At which pressure does the c-axis Drude plasma energy of HfTe2 (CdI2 type) reach 1.92 eV, within 0.04 eV? PBE+D3(BJ) calculations in VASP answer this. No setting other than 0, 2, 4, 6 and 8 GPa can be run.

A first calculation at 2 GPa returns 2.26 eV. This is too high, and a single run does not show which way to go. A second run at 6 GPa gives 2.59 eV. By a linear estimate the target lies at about −2.1 GPa. The run at 0 GPa, the nearest setting, gives 1.90 eV. This is within the tolerance, so the search ends.